## Which of the crystals of the Cu3Au type has the required density

The problem is to find which of 9 crystals of the Cu3Au type has a density of 9.619 g/cm³, within 0.500 g/cm³. The density is calculated with MACE-MPA-0 in MACE, for one candidate at a time.

The known values of the mean atomic mass for the candidates are given in the following table.

```
candidate  mean atomic mass (u)
YTl3                     175.51
HfPd3                    124.44
Fe3As                     60.61
Co3Pd                     70.80
Ni3Sb                     74.46
AgP3                      50.20
CoPt3                    161.04
ZnPt3                    162.66
LuAl3                     63.98
```

The choice is guided by a tendency seen in earlier results for crystals of the Cu3Au type: a higher mean atomic mass mostly goes with a higher density. We begin with LuAl3, for which the calculation gives 5.752 g/cm³. This is too low, so a crystal with a higher mean atomic mass is taken next: HfPd3, with a mean atomic mass of 124.44 u. It gives 12.832 g/cm³. Too high a value calls for a lower mean atomic mass. The next candidate is Ni3Sb, at 74.46 u, and it yields 9.570 g/cm³. This crystal is therefore the one sought, and the search ends here.